A search over the strain along [001] under uniaxial stress for a given volume per atom of Cu2ZnSnS4 (I-4)

Task: find the strain along [001] under uniaxial stress that gave Cu2ZnSnS4 (I-4) a volume per atom of 20.28 Å³, to within 0.01 Å³. The calculations were done with SevenNet-0 in SevenNet 0.13.0. Only -2.25, -1.5, -0.75 and 0 % were open to calculation, so the answer had to be chosen from among these values.

A first run was made at 0 %. It gave 20.37 Å³. Given a value that was too high, and given that stretching a crystal usually gives it more volume, the search moved to −0.75 %. The calculation returned 20.34 Å³. According to a straight line through the two latest points, the target lay near −2.25 %. A run at −2.25 %, as close to this as possible, gave 20.28 Å³. This fell within the tolerance, so the search was complete after three runs.

Each of the runs above appears in the table below, listed in the order of calculation.

```
strain (%),volume per atom (Å³)
0,20.37
-0.75,20.34
-2.25,20.28
```